The biaxial strain in the (001) plane needed for a chosen volume per atom in MnFeNi6 (P4/mmm)

The question is at which biaxial strain in the (001) plane the volume per atom of MnFeNi6 (P4/mmm) reaches 10.80 Å³, within 0.02 Å³. We answer it with PET-OMat-S calculations in UPET. The available runs are at -3, -2, -1 and 0 % only.

We start at -1 % and get 11.05 Å³. So far the result is too high. The physics helps here: stretching a crystal usually gives it more volume. Following that, we run -3 % and obtain 10.80 Å³. The search ends at -3 % with 10.80 Å³, after two runs.